We want the density of TiNb2VSe8 (C2/m) to come to 6.22 g/cm³, give or take 0.01 g/cm³, and we look for the biaxial strain in the (001) plane that does this. Each run is a PBEsol calculation in GPAW. Our choice is restricted to -0.75, 0, +0.75 and +1.5 %, because these are the only settings at which a run can be done.

At -0.75 %, the starting point, the result is 6.29 g/cm³.

So far the result is too high. We know that stretching a crystal usually lowers its density, and this tells us which side to move to. The next setting is +0.75 %, and it gives 6.15 g/cm³.

From the last two runs, a straight line suggests 0.00 %. We take the nearest available setting, 0 %, and obtain 6.22 g/cm³.

That is within the tolerance, and the search ends here.